### Selecting among films with (001) faces by ionisation energy

Here the aim is to find, among 10 films with (001) faces, one with an ionisation energy of 4.985 eV, within 0.200 eV. The calculations use LAK in VASP and cover one candidate at a time. The structures used here come from an earlier relaxation with r2SCAN. Below, the band gap of each candidate is given. All values stem from earlier calculations.

| candidate | crystal structure | film | band gap (eV) |
|---|---|---|---|
| SnO2(001) | Pbcn | 7.9 Å | 1.172 |
| Al4GeO8(001) | C2/m | 22.7 Å | 2.988 |
| Sc2AlN3(001) | C2/m | 17.7 Å | 1.232 |
| CaMoO4(001) | I4_1/a | 11.3 Å | 3.798 |
| BaO2(001) | I4/mmm | 13.5 Å | 2.927 |
| Li4HN(001) | I4_1/a | 7.4 Å | 0.930 |
| Hf2N2O(001) | C2/c | 9.6 Å | 0.755 |
| Ge2SnO6(001) | C2/c | 7.9 Å | 1.698 |
| PbS(001) | rock salt | 8.9 Å | 1.498 |
| SnSe(001) | rock salt | 12.0 Å | 1.105 |

For films with (001) faces, a larger band gap mostly goes with a higher ionisation energy. The search uses this as a guide. First, PbS(001) is calculated. The result is 4.654 eV. The result is too low. The next candidate is BaO2(001), with a larger band gap of 2.927 eV. It gives 4.699 eV. This falls short of the target. The next crystal, Al4GeO8(001), has a larger band gap of 2.988 eV. Its result is 6.904 eV. The search ended without a match. From the results so far and the search rule, the wanted crystal should have a band gap between 2.927 eV and 2.988 eV. None of the untried candidates lies in that range. The closest result was that of BaO2(001), with 4.699 eV.